At which biaxial strain in the (0001) plane does the minimum direct gap of NaPO3 (R-3c) reach 3.87 eV? We allow a tolerance of 0.01 eV and find the answer with RPBE calculations in VASP. These calculations did not relax the structures themselves. The structures had already been relaxed with r2SCAN. The settings available to us are limited to -3, -1.5, 0, +1.5 and +3 %, so the search has to stay within these values.

The search starts at +1.5 %, where the result is 3.95 eV.

So far the value is too high. To learn which way to move, we need a second point, and we take it at 0 %. The result is 4.03 eV.

The last two runs define a straight line, and that line reaches the target near +3.0 %. The closest setting on offer is +3 %. It gives 3.87 eV.

This is within the tolerance, so we stop. In total the search needed three runs.